This search determines the pressure that brings the lattice parameter a of Cs2CdS2O6 (R-3m) to 5.6898 Å, within 0.0060 Å. Calculations use MACE-MPA-0+D3(BJ) and are performed in MACE. Runs are available only at the following settings: 0, 1.5, 3 and 6 GPa.

At 0 GPa, the calculated value is 5.7540 Å. As pressure usually shortens the lattice parameters, a value that is too high indicates on which side to continue. The next run uses 3 GPa and yields 5.6932 Å. The result agrees with the target of 5.6898 Å within the tolerance. The search is complete after two runs.